### Finding the biaxial strain in the (110) plane that gives AlBP2 (P-4m2) a chosen band gap

For AlBP2 (P-4m2), which biaxial strain in the (110) plane gives a band gap of 0.525 eV? Within 0.009 eV is close enough. Calculations with PBE in VASP will tell. We can only run the calculations at -2.25, -1.5, -0.75 and 0 %.

At 0 %, the starting point, the value is 0.717 eV. Starting at an extreme setting gave a value that was too high. Only one direction is now open. The next run uses -0.75 % and returns 0.658 eV. Fit a straight line to the last two points. It meets the target at about -2.44 %. So the next run is at -2.25 %, the nearest setting, and gives 0.527 eV. This is within the tolerance, so the search ends.